Among 14 crystals that contain indium, the task is to find a crystal whose minimum direct gap is 0.598 eV to within 0.030 eV. The minimum direct gap is calculated with r2SCAN+D4, in VASP, candidate by candidate. The crystal structures had been relaxed beforehand with PBE+D3(BJ). Known values of mean atomic mass for all candidates are as follows.

```
candidate,structure,mean atomic mass (u)
InBi2SbTe6,Pm,142.0
GaInS2,R3m,62.2
Ga3InTe2Se2,P3m1,92.1
Ga3InTeSe3,P3m1,86.1
Ga3InSe3S,P3m1,74.1
In4Se3S,Pmn2_1,91.0
Ga3InTe4,P3m1,104.3
GaIn3Te4,P3m1,115.6
InTe,P6_3/mmc,121.2
InSe,P-6m2,96.9
InS,P-6m2,73.4
InTe,P-6m2,121.2
InBi3Se3S3,R3m,107.5
Ga3InSe2S2,P3m1,68.3
```

The choice is guided by earlier results for crystals that contain indium: where the mean atomic mass is higher, the minimum direct gap is mostly smaller.

The search starts with In4Se3S, which gives 0.891 eV. As the value is above the target, GaIn3Te4 is chosen next for its higher mean atomic mass of 115.6 u. It yields 0.570 eV. The search ends with this crystal, which meets the target after two runs.